**The effective electron mass of crystals that contain chlorine: a screening for a target value**

The search covers 11 crystals that contain chlorine. The target is an effective electron mass of 0.412 mₑ with a tolerance of 0.020 mₑ, and each candidate is calculated singly with PBEsol in the unnamed code. Earlier calculations give the band gap of each candidate. The values are listed below.

```
candidate      structure  band gap (eV)
Au4Br3Cl            Imm2            1.6
NaLi3AgBr2Cl3       Imm2            2.9
Pb2ClF3              R3m            3.8
BaCl2               Pnma            4.9
In2ICl              C2/m            1.0
KAg2Cl3             Immm            1.5
K4Br3Cl            Im-3m            4.1
Cd3Br2Cl2F2         Fmmm            2.1
Cs3Rb3I2BrCl3       Cmm2            3.8
RbKAl2Cl8           Cmmm            3.6
GaCl2               Pnna            3.4
```

Earlier results for crystals that contain chlorine show that a larger band gap mostly goes with a larger effective electron mass. This trend guides the choice of candidates.

Cd3Br2Cl2F2 is calculated first. The result is 0.297 mₑ.

The value falls short of the target, so the search moves to a larger band gap. The next candidate, GaCl2, has 3.4 eV. It yields 0.935 mₑ.

The target lies below this value. The next crystal should have a smaller band gap, and NaLi3AgBr2Cl3, at 2.9 eV, is chosen. Its result is 0.417 mₑ.

This is the crystal that was looked for. No further candidate needs to be examined.